Finding a wanted density of states near the Fermi level among crystals that contain tungsten

In this section I look among 11 crystals that contain tungsten for one whose density of states near the Fermi level is 0.17 states/eV per atom, to within 0.03 states/eV per atom. Each candidate was calculated in turn with r2SCAN, using VASP. The following table shows the mean atomic mass for each candidate, known in advance.

<table>
<tr><th>candidate</th><th>mean atomic mass (u)</th></tr>
<tr><td>Hf2WSiC4 (P3m1)</td><td>77</td></tr>
<tr><td>Ba2PdWO6 (Fm-3m)</td><td>66</td></tr>
<tr><td>Zr3WN4 (P-6m2)</td><td>64</td></tr>
<tr><td>NbW2Si5Ge (Cm)</td><td>75</td></tr>
<tr><td>WMo2C3 (Cm)</td><td>69</td></tr>
<tr><td>Ru4W (I4/m)</td><td>118</td></tr>
<tr><td>TiAl2W (Pmmm)</td><td>71</td></tr>
<tr><td>InWO4 (Cmmm)</td><td>60</td></tr>
<tr><td>CoPtW2 (Pmm2)</td><td>155</td></tr>
<tr><td>W2Mo3 (Fmmm)</td><td>131</td></tr>
<tr><td>Au4W (I4/m)</td><td>194</td></tr>
</table>

Earlier results for crystals that contain tungsten show that those with a higher mean atomic mass mostly have a higher density of states near the Fermi level. I use this to guide the choice of the next candidate.

The search starts with NbW2Si5Ge. Its density of states near the Fermi level is 0.25 states/eV per atom.

As the value is too high, I went on to InWO4, whose mean atomic mass of 60 u is lower. The calculation gives 0.18 states/eV per atom.

The search is over: this is the crystal that meets the target of 0.17 states/eV per atom.